# Identifying a crystal with a specified volume per atom among crystals of space group Cmcm

Calculations with SevenNet-0 in SevenNet were used to find which of 10 crystals of space group Cmcm has a volume per atom of 17.729 Å³, within 0.300 Å³. We calculated one candidate at a time.

For all candidates, the mean atomic mass is known in advance, as listed below.

| candidate | mean atomic mass (u) |
|---|---|
| FePO4 | 25.14 |
| MnSO4 | 25.17 |
| LaCN2F | 39.59 |
| NaHO | 13.33 |
| BaSrZrO4 | 54.31 |
| Zr3AlN | 62.93 |
| LaPt | 167.00 |
| Pt2W | 191.33 |
| SrRuO3 | 47.34 |
| Y3TaO7 | 50.88 |

The search is guided by a trend seen in earlier results for crystals of space group Cmcm. In these, a higher mean atomic mass is mostly accompanied by a larger volume per atom.

The first candidate was LaPt, with a volume per atom of 25.546 Å³. To lower the result, the next candidate needed a lower mean atomic mass. BaSrZrO4, with 54.31 u, gave 16.760 Å³. Drawing a straight line through the last two results gives a mean atomic mass of about 66.74 u for the target. We chose Zr3AlN, at 62.93 u, and obtained 17.660 Å³. It is therefore the crystal that was looked for. The search required three runs.